We are looking for a crystal among 8 crystals that contain silicon whose effective hole mass is 1.556 mₑ, give or take 0.040 mₑ. Each candidate is calculated separately with PBEsol in VASP 6.6.1.

Earlier calculations give the band gap for each of the candidates, as listed below.

| candidate | band gap (eV) |
|---|---|
| ZrSiGe2O8 (Pm) | 1.5 |
| K3AuSi4 (Pmmn) | 0.7 |
| SrSiAs2 (I-42d) | 0.6 |
| Si4GeSn2PbO16 (Cm) | 1.5 |
| Ti5Pt5Si2Ge3 (R3m) | 0.9 |
| ZrHfSi2Se8 (I-4m2) | 0.7 |
| Ca2SiO4 (Pnma) | 4.2 |
| Si2GeSnO8 (Immm) | 2.4 |

The choice is guided by what earlier results show for crystals that contain silicon: where the band gap is larger, the effective hole mass is mostly larger as well.

For ZrHfSi2Se8, the first crystal we try, the result is 0.833 mₑ.

The value is below the target, so we go to a larger band gap. ZrSiGe2O8, with 1.5 eV, gives 1.554 mₑ.

Its value is close enough to 1.556 mₑ, which makes it the crystal we wanted. The search took two runs.